Target mean nearest-neighbour distance for Sb2Se3 (Pnma): search over the share of Se replaced by S

At which share of Se replaced by S does the mean nearest-neighbour distance of Sb2Se3 (Pnma) reach 2.5834 Å, within 0.0060 Å? We answer this with SevenNet-0+D3(BJ) calculations in SevenNet. Runs are possible only at 0, 16.7, 50, 75 and 100 %.

A first calculation at 0 % yields 2.7132 Å. The first run used a setting at one end of the range. Its result was too high. Only settings on one side remain, so the next run uses 50 %. It gives 2.6223 Å. A straight line through the last two runs reaches the target at about 71 %. The nearest available setting is 75 %. It gives 2.5999 Å. Drawing a straight line through the last two results gives about 93 %. At 100 %, the nearest setting, the result is 2.5845 Å. The target is met within the tolerance, and the search is complete.